Which of 10 crystals of space group R3 that contain oxygen has a minimum direct gap of 4.092 eV, within 0.100 eV? This is found by calculations with GLLB-SC in GPAW, one candidate at a time. The crystal structures were relaxed beforehand with PBE. This is a different method. The candidates are listed below, with their known mean atomic mass.

| candidate | mean atomic mass (u) |
|---|---|
| Sc3GaO6 | 30.1 |
| AlGaIn2O6 | 42.2 |
| AlGa3O6 | 33.2 |
| Ga2InBiO6 | 55.9 |
| Li2TaAsO6 | 36.6 |
| AlGa2InO6 | 37.7 |
| LiNb2AgO6 | 39.7 |
| ScAlGa2O6 | 30.7 |
| MgZnSiGeO6 | 28.6 |
| ScAl2BiO6 | 40.4 |

Earlier results for crystals of space group R3 that contain oxygen show that those with a higher mean atomic mass mostly have a smaller minimum direct gap. This is used to guide the choice.

The first candidate is MgZnSiGeO6. Its minimum direct gap comes out as 5.807 eV.

This is too high. So a crystal with a higher mean atomic mass is taken next: AlGaIn2O6, with 42.2 u. It gives 4.038 eV.

With this crystal, the search is complete after two runs.